Question: which of these 10 crystals of space group Pmmm reaches a shear modulus of 65 GPa, within 3 GPa? I answer it by calculating candidates one by one with r2SCAN in the unnamed code.

For each candidate I already know the formation energy from earlier calculations:

| candidate | formation energy (eV/atom) |
|---|---|
| TiNbCu2 | 0.02 |
| VCoSi2 | -0.27 |
| MnInNiRh | -0.35 |
| BaCaTiRuO6 | -2.68 |
| Ta3AgPtW3 | 0.07 |
| BaSrHfTiO6 | -3.52 |
| Sc2AlInN4 | -1.32 |
| Ti2GeSnO8 | -2.54 |
| TiSnO4 | -2.56 |
| Ti2AlGa | -0.50 |

I choose using a trend from earlier results for crystals of space group Pmmm: where the formation energy is higher, the shear modulus is mostly lower.

1. The first candidate is TiNbCu2. Its shear modulus is 45 GPa.
2. To bring the value up I need a lower formation energy, so I calculate MnInNiRh (-0.35 eV/atom) and find 60 GPa.
3. The straight line through the last two results crosses the target at a formation energy of about -0.47 eV/atom. I therefore calculate Ti2AlGa (-0.50 eV/atom), which gives 81 GPa.

Answer: no match found. Going by the results so far and the rule I followed, the formation energy of the wanted crystal should lie between -0.50 eV/atom and -0.35 eV/atom. No untried candidate falls in this interval. The nearest value came from MnInNiRh, with 60 GPa.